Finding the share of Se replaced by Te that gives PdSe2 (Pa-3) a chosen formation energy

The share of Se replaced by Te is varied until the formation energy of PdSe2 (Pa-3), calculated with MACE-MPA-0 in MACE, lies within 0.003 eV/atom of -0.340 eV/atom. Calculations are available only at 0, 25, 50, 87.5 and 100 %.

Starting at 87.5 %, the value is -0.329 eV/atom. The value is too high. With one run the direction is unknown, so a second is made at 50 %, giving -0.325 eV/atom. Wrong direction: the next run, at 100 % on the other side, gives -0.338 eV/atom. The result is within the tolerance, and no further run is needed.

All runs described above are collected here in order.

| share replaced (%) | formation energy (eV/atom) |
|---|---|
| 87.5 | -0.329 |
| 50 | -0.325 |
| 100 | -0.338 |